Which of 11 crystals of four elements has a minimum direct gap of 1.611 eV, within 0.100 eV? The minimum direct gap is calculated with MS2 in GPAW, one candidate at a time. Structure relaxation was done separately, with r2SCAN. For guidance, here is the known mean atomic mass of each candidate:

| candidate | structure | mean atomic mass (u) |
|---|---|---|
| NaLaHf2O6 | Amm2 | 61 |
| Si2GeCO8 | C2 | 22 |
| Si2GeSnO8 | Imm2 | 31 |
| GaCdS2Cl | P2/m | 56 |
| SiGeAs2O | P2_1 | 53 |
| ZrSi2GeO8 | Imm2 | 29 |
| CdSiSbAs | I2_12_12_1 | 84 |
| ZrTiSn2S8 | C2/m | 53 |
| ScCdS2Cl | P2/m | 51 |
| SrTi2PbO6 | P4/mmm | 49 |
| TaNb2VO10 | Pm | 41 |

Among crystals of four elements, those with a higher mean atomic mass mostly have a smaller minimum direct gap. We use this trend to choose the next candidate. First comes GaCdS2Cl. The calculated minimum direct gap is 1.087 eV. Too low. Next comes ScCdS2Cl, whose mean atomic mass is lower at 51 u. Its result is 1.675 eV. This crystal meets the target. No further candidates are needed.